We seek the strain along [110] under uniaxial stress at which LaIn3 (Cu3Au type) has a density of 7.586 g/cm³, within 0.007 g/cm³. The calculations use PET-OMAD-S in UPET 0.3.1. We can run the calculation at 0, +1.5, +3 and +4.5 %, and at no other setting.

The search begins at 0 %. This gives 7.722 g/cm³. The value so far is too high. We know that stretching a crystal usually lowers its density. The next setting is therefore +3 %. It gives 7.626 g/cm³.

The linear estimate from the last two runs is about +4.2 %. We run the nearest setting, +4.5 %. The result is 7.587 g/cm³. This is close enough. The search is complete after three runs.